We want to find the biaxial strain in the (10-10) plane at which the mean nearest-neighbour distance of NiPd (WC type) reaches 2.650 Å, within 0.003 Å. To answer this, we run PBE calculations in GPAW 26.7.0. Calculations can be run only at the settings -1.5, -0.75, 0, +0.75 and +1.5 %.

At +0.75 %, the first calculation yields 2.640 Å. The result is too low. Physics helps with the next choice here: stretching a crystal usually moves its atoms apart. Following this, we move to +1.5 %, which gives 2.651 Å. This value is close enough to the target, so the search is finished. By interpolation between the runs, the exact value 2.650 Å corresponds to about +1.432 %.